Screening single layers that contain iodine for a target minimum direct gap

This search looked for a crystal among 9 single layers that contain iodine whose minimum direct gap was 1.83 eV to within 0.08 eV. Each candidate was calculated separately with r2SCAN in the unnamed plane-wave code.

Values of mean nearest-neighbour distance for each candidate, taken from earlier calculations, were as follows.

| candidate | mean nearest-neighbour distance (Å) |
|---|---|
| ZnI2 | 2.631 |
| MgCdI4 | 2.956 |
| ThTe2I2 | 3.005 |
| LaTe2I2 | 2.970 |
| HfTe2I2 | 2.843 |
| CdI2 | 2.816 |
| ZrTe2I2 | 2.858 |
| YTe2I2 | 2.875 |
| MgI2 | 2.750 |

The choice was guided by earlier results for single layers that contain iodine: in most of them, a larger mean nearest-neighbour distance came with a smaller minimum direct gap. The search began with ZnI2, whose minimum direct gap came out as 3.40 eV. Since the last result exceeded the target, CdI2 was tried next, as its mean nearest-neighbour distance of 2.816 Å was larger. It gave 3.26 eV. To bring the value down toward the target, MgCdI4 was taken next for its larger mean nearest-neighbour distance of 2.956 Å. The result was 3.01 eV. Being too high, the value called for a crystal with a larger mean nearest-neighbour distance. ThTe2I2, at 3.005 Å, was chosen and gave 1.79 eV. The tolerance was met with this crystal, and the search ended.